The biaxial strain in the (010) plane at which NiPdSi2 (Pmn2_1) attains a specified volume per atom

The volume per atom of NiPdSi2 (Pmn2_1) is to be brought to 13.692 Å³, within 0.020 Å³, by adjusting the biaxial strain in the (010) plane. All runs use PET-MAD-S 1.6 in UPET. Results can be obtained at -1, 0, +1 and +2 %. Intermediate or additional settings are not available.

The search begins at 0 %, which gives 13.435 Å³.

At this stage the result is too low. It is known that stretching a crystal usually gives it more volume. The search therefore moves to +2 %, where the value is 13.683 Å³. The target is thereby reached within the tolerance, which ends the search after a total of two runs.